The question is which thickness of a hydrogen-capped film with (001) faces gives SiGe (Pmma) an electron affinity of 3.89 eV, with a tolerance of 0.02 eV. PBEsol calculations in VASP 6.6.1 settle it. Geometries come from a prior relaxation with PBE. The available settings are 5.6, 11.2, 16.8 and 22.4 Å. No other setting can be run.

The first run, at 11.2 Å, gives 3.73 eV.

Too low, but the direction is not yet clear from a single run. A second run at 22.4 Å gives 3.90 eV.

That result is within the tolerance, and the search stops after two runs.